The question is which of 11 films with (001) faces that contain carbon has a surface energy of 1.52 J/m², within 0.09 J/m². The surface energy is calculated for one candidate at a time, with r2SCAN in the unnamed code.

The mean nearest-neighbour distance of every candidate is known from earlier calculations. It is shown below.

```
candidate     crystal structure    film  mean nearest-neighbour distance (Å)
CO2(001)               P4_12_12   9.9 Å                                1.330
ScC(001)              rock salt   4.6 Å                                2.305
Ta4NbC4(001)               I4/m   6.7 Å                                2.135
NbC(001)              rock salt   6.7 Å                                2.168
Hf2TiC3(001)             I4/mmm  13.5 Å                                2.191
Si2C(001)                 Fd-3m   6.1 Å                                1.975
Ta2NbC3(001)               Immm   4.7 Å                                2.175
Hf3CN2(001)                Immm  14.5 Å                                2.226
Ti6CN5(001)                Cmmm  12.8 Å                                2.078
Ag2CO3(001)              P2_1/m  14.8 Å                                1.576
TiC(001)              rock salt  10.7 Å                                2.124
```

For films with (001) faces that contain carbon, earlier results link mean nearest-neighbour distance and surface energy. When the mean nearest-neighbour distance is larger, the surface energy is mostly higher as well. This guides the search.

We start with CO2(001). The calculation gives -0.51 J/m².

This is below the target. A larger mean nearest-neighbour distance should help. Si2C(001) has a mean nearest-neighbour distance of 1.975 Å, and its result is 0.64 J/m².

The value lies below the target. So the next candidate should have a larger mean nearest-neighbour distance. We take Hf2TiC3(001), whose mean nearest-neighbour distance is 2.191 Å. The result is 1.71 J/m².

By a straight line through the last two results, the target lies near a mean nearest-neighbour distance of 2.153 Å. We take NbC(001), whose mean nearest-neighbour distance of 2.168 Å is closest among those left. It gives 1.55 J/m².

This value is close enough to 1.52 J/m². The search is complete after four runs.